Using PBEsol in VASP 6.6.1, we look for the biaxial strain in the (001) plane that brings the volume per atom of Na2Zn2SiSe (P4mm) to 21.2 Å³, within 0.1 Å³. The runs can only be made at the following settings: -3, -1.5, 0, +1.5 and +3 %.

At +1.5 %, the first run gives a value of 20.8 Å³. To correct a value that is too low, we use the fact that stretching a crystal usually gives it more volume. This leads to +3 %, and the run gives 21.2 Å³. With this result close enough to 21.2 Å³, the search ends after two runs.